## Finding a crystal with a wanted formation energy among crystals that contain lead

This search goes through 12 crystals that contain lead to find one with a formation energy of -2.01 eV/atom, within 0.04 eV/atom. The formation energy is calculated with SevenNet-l3i5 in SevenNet 0.13.0, one candidate at a time. Earlier calculations give the volume per atom of each candidate, listed in the table below.

| candidate | volume per atom (Å³) |
|---|---|
| NbPb2BiO6 (P4/mmm) | 15.60 |
| Nb2SnPb3O9 (P-3m1) | 15.99 |
| YNbPb2O6 (Fm-3m) | 15.19 |
| Sn4PbS5 (I4/mmm) | 25.37 |
| BaPbSO5 (Cm) | 17.82 |
| MgNb2Pb3O9 (P-3m1) | 13.75 |
| Ca2SnPbO6 (P4/mmm) | 14.38 |
| CaSn2PbO6 (Fm-3m) | 13.75 |
| Zr2SnPbO6 (P4/mmm) | 14.85 |
| Zr3SnPb2O9 (P4/mmm) | 14.87 |
| ZrTiPb2O6 (P4mm) | 14.38 |
| Sc2ZrPbO6 (I-42m) | 12.87 |

Since earlier results for crystals that contain lead show that a larger volume per atom mostly comes with a higher formation energy, the volume per atom gives us a hint about where to look.

The first candidate is BaPbSO5, and its formation energy comes out as -1.90 eV/atom. That is too high, so next is a crystal with a smaller volume per atom: Nb2SnPb3O9, at 15.99 Å³. It gives -1.74 eV/atom. The result for Nb2SnPb3O9 moved away from the target, against the rule of thumb. So volume per atom is not all that counts, and the search continues. Because the result is too high, we choose Ca2SnPbO6, whose volume per atom of 14.38 Å³ is smaller. Its result is -1.75 eV/atom. Because the result is too high, we choose Sc2ZrPbO6, whose volume per atom of 12.87 Å³ is smaller. Its result is -2.78 eV/atom. Because the result is too low, we choose MgNb2Pb3O9, whose volume per atom of 13.75 Å³ is larger. Its result is -2.02 eV/atom. This is the crystal we were looking for, so the search is finished.